Calculations with VASP 6.6.1, using r2SCAN+D3(BJ), are employed to determine the pressure at which the mean nearest-neighbour distance of TeI2 (rutile) equals 2.9747 Å to within 0.0009 Å. Calculations are, however, available only at 0, 0.5, 1 and 2 GPa, so the answer must be drawn from these settings alone.

A first calculation at 0 GPa produces 2.9862 Å. 0.5 GPa is the setting taken next. The reasoning is straightforward: the value is at present too high, and pressure usually brings the atoms closer together. At 0.5 GPa the calculation gives 2.9802 Å. A straight line through the last two runs reaches the target at about 0.96 GPa. The nearest available setting is 1 GPa, which gives 2.9753 Å. This falls within the tolerance, and the search concludes after three runs.